**Tuning the volume per atom of FeCo3 (Pmmm) by strain along [010] under uniaxial stress**

This section determines, by calculation with PBEsol in VASP, the strain along [010] under uniaxial stress that gives FeCo3 (Pmmm) a volume per atom of 10.552 Å³ to within 0.005 Å³. At settings other than -2, -1, 0, +1 and +2 %, no runs could be done.

A first run is made at 0 %. It gives 10.577 Å³. It is known that stretching a crystal usually gives it more volume. With the current value too high, the search therefore moves to -1 %, where the result is 10.555 Å³. This result is close enough to the target of 10.552 Å³, so the search stops here, after two runs in total.